YCl3 (P6_3/m): finding the right pressure for a target band gap

So for YCl3 (P6_3/m), we're looking for the pressure where the band gap comes out at 4.63 eV, within 0.01 eV. The runs are r2SCAN, done in VASP 6.6.1. Runs are possible at 0, 1, 2 and 3 GPa. That's the full list.

At 0 GPa, the result is 4.49 eV. That's our starting point.

The first run used the extreme setting. Its value came out too low. That leaves one direction. We try 2 GPa and get 4.63 eV.

Close enough to 4.63 eV. We can stop.